Which of 12 crystals that contain gallium has a volume per atom of 24.810 Å³, within 0.600 Å³? We calculate the volume per atom for one candidate at a time, with PBEsol in VASP 6.6.1. The mean atomic mass of every candidate is already known. The table lists it.

```
candidate   structure  mean atomic mass (u)
Ga5SbAs6         Pmm2                  76.7
Ga4SbP3           R3m                  61.7
Ga3Sb2As        P-4m2                  87.9
GaSi        rock salt                  48.9
Nb3Ga           Pm-3n                  87.1
ScTaGa2Pd2     Pmc2_1                  96.4
Al2GaSbAs2      I-4m2                  65.9
Al4GaSb5           Cm                  78.6
Ga5C3N         P6_3mc                  44.3
GaFe3        P6_3/mmc                  59.3
Ga3InN4        Pmn2_1                  47.5
AlGa2BN4         Amm2                  29.2
```

For crystals that contain gallium, earlier results point one way. When the mean atomic mass is higher, the volume per atom is mostly larger too. That helps decide which candidate to try. Al4GaSb5 comes first. It gives 29.195 Å³. Too high. Ga4SbP3 has a lower mean atomic mass, namely 61.7 u, so it comes next. It gives 22.047 Å³. Draw a straight line through the last two points. It reaches the target at a mean atomic mass of roughly 68.2 u. Al2GaSbAs2, at 65.9 u, is the closest match left. It gives 24.912 Å³. This is the crystal the search was looking for.